## Looking for the right density among crystals that contain sulfur

Calculations with PET-MAD-S 1.6 in UPET are made one candidate at a time, to find which of 14 crystals that contain sulfur has a density of 7.78 g/cm³, within 0.10 g/cm³. For every candidate, the mean atomic mass is known in advance, as follows.

```
candidate           mean atomic mass (u)
CdAg2SnSe2S2 (P1)                   83.6
Zn2SeS (R3m)                        60.4
Cd2BiAsS6 (P-31m)                   70.1
CdSnPb2S4 (P4/mmm)                  96.7
Pb6Te2SeS3 (C2/m)                  139.5
HfWS4 (Pc)                          81.8
La4TeS3O4 (Cm)                      70.3
In5Te3S2 (I4/mmm)                  102.1
Mg5TeS4 (R3m)                       37.7
AuSbS2 (P3m1)                       95.7
ZnHg2Te2S (P3m1)                   125.6
CuAg2TeS3I (Cm)                     78.7
Pb6SeS5 (P-6m2)                    123.5
SnPb4S5 (I4/mmm)                   110.8
```

Among crystals that contain sulfur, a higher mean atomic mass has mostly gone together with a higher density in earlier results, and that pattern guides the search. First up is CdAg2SnSe2S2, with a result of 5.23 g/cm³. Below the target, then. Next in line is Pb6Te2SeS3, chosen for its higher mean atomic mass of 139.5 u, and it gives 7.74 g/cm³. This is the crystal the search was looking for, found after two runs.